## Adjustment of biaxial strain in the (001) plane to a target volume per atom in W18O49 (P2/m)

Calculations with r2SCAN, carried out in the unnamed plane-wave code, are used to find the biaxial strain in the (001) plane at which W18O49 (P2/m) has a volume per atom of 13.438 Å³, to within 0.020 Å³. At settings other than -0.75, 0, +0.75 and +1.5 %, no runs could be done.

The first run, at -0.75 %, gives 13.032 Å³.

It is known that stretching a crystal usually gives it more volume. With the current value too low, the search therefore moves to +0.75 %, where the result is 13.293 Å³.

A straight line through the last two runs reaches the target at about +1.58 %. The nearest available setting is +1.5 %, which gives 13.425 Å³.

This lies within the tolerance, and the search ends after three runs.